**Search over pressure for a chosen lattice parameter a of ZnCd2SeS2 (P3m1)**

I search for the pressure that gives ZnCd2SeS2 (P3m1) a lattice parameter a of 4.0178 Å (tolerance 0.0060 Å), calculating with Stillinger-Weber in LAMMPS. My calculations are restricted to 0, 1.5, 3, 4.5 and 6 GPa, so the answer has to come from those runs.

First run at 0 GPa: 4.0793 Å.

The last result is too high, and pressure usually shortens the lattice parameters. I therefore chose 3 GPa as the next setting. Result: 4.0212 Å.

That is within the tolerance, so I stop here after two runs.